At which strain along [010] under uniaxial stress does the density of MoB (Cmcm) come to 8.52 g/cm³, within 0.01 g/cm³? We answer this with PET-MAD-S 1.6 calculations in UPET. The available settings are limited to -1.6, -0.8, 0, +0.8 and +1.6 %.

The first result, at +0.8 %, is 8.56 g/cm³.

So far the result is too high, and stretching a crystal usually lowers its density. The search therefore moves to +1.6 %, giving 8.53 g/cm³.

This is within tolerance of the target, so the search ends.